The task is to identify, from 13 films with (111) faces, a crystal whose work function equals 4.136 eV within 0.070 eV. I proceed candidate by candidate, calculating the work function with PBE in VASP 6.6.1.

From earlier calculations, the mean nearest-neighbour distance of each candidate is already known. I list these values in the following table.

| candidate | crystal structure | film | mean nearest-neighbour distance (Å) |
|---|---|---|---|
| Al3Ag(111) | Cu3Au type | 18.8 Å | 2.8735 |
| FeNi3(111) | – | 8 Å, Ni at the surface | 2.4513 |
| ScPt3(111) | Cu3Au type | 9.2 Å | 2.7835 |
| ZrIr3(111) | Cu3Au type | 4.6 Å | 2.6879 |
| LaBi3(111) | Cu3Au type | 8.7 Å | 3.4097 |
| MnNi3(111) | Cu3Au type | 8.2 Å | 2.4853 |
| PdPt3(111) | Cu3Au type | 11.4 Å | 2.7830 |
| Cs2TaCl6(111) | Fm-3m | 18.4 Å | 2.7114 |
| Cs2WCl6(111) | Fm-3m | 18.3 Å | 2.6819 |
| GdTl3(111) | Cu3Au type | 5.5 Å | 3.1805 |
| Fe3Pt(111) | – | 9 Å, Fe at the surface | 2.6117 |
| CoRu(111) | – | 8 Å, Ru at the surface | 2.4930 |
| Lu2Ga3Tl3(111) | – | 10 Å, Tl at the surface | 2.9491 |

To choose among the candidates, I rely on a trend seen in earlier results for films with (111) faces: where the mean nearest-neighbour distance is larger, the work function is mostly smaller. I began with LaBi3(111), for which the work function comes out as 3.814 eV. Since the value falls short of the target, the next candidate should have a smaller mean nearest-neighbour distance. I chose GdTl3(111) (3.1805 Å) and obtained 3.439 eV. With GdTl3(111) the value went the wrong way, against the expected tendency. Clearly the mean nearest-neighbour distance does not settle the matter alone, and the search goes on. Since the value falls short of the target, the next candidate should have a smaller mean nearest-neighbour distance. I chose Al3Ag(111) (2.8735 Å) and obtained 4.106 eV. That matches the target of 4.136 eV, and the search among the crystals is complete.